**Finding the biaxial strain in the (0001) plane that gives CdPbTe2 (R-3m) the wanted density**

Problem: at which biaxial strain in the (0001) plane does the density of CdPbTe2 (R-3m) reach 7.49 g/cm³, to within 0.01 g/cm³? We answer this with PET-OMat-S calculations in UPET. Keep in mind that calculations are available only at -0.5, 0, +0.5 and +1 %, so the answer has to be one of these settings.

The first run, at +1 %, gives 7.38 g/cm³.

So far the result is too low. Recall that stretching a crystal usually lowers its density. Following that, we try +0.5 % next and obtain 7.41 g/cm³.

A straight line through the last two runs reaches the target at about -0.83 %. The nearest available setting is -0.5 %, which gives 7.49 g/cm³.

The result lies within the tolerance, and we are done.

All runs discussed so far are collected below in the order in which they were made.

| strain (%) | density (g/cm³) |
|---|---|
| 1 | 7.38 |
| 0.5 | 7.41 |
| -0.5 | 7.49 |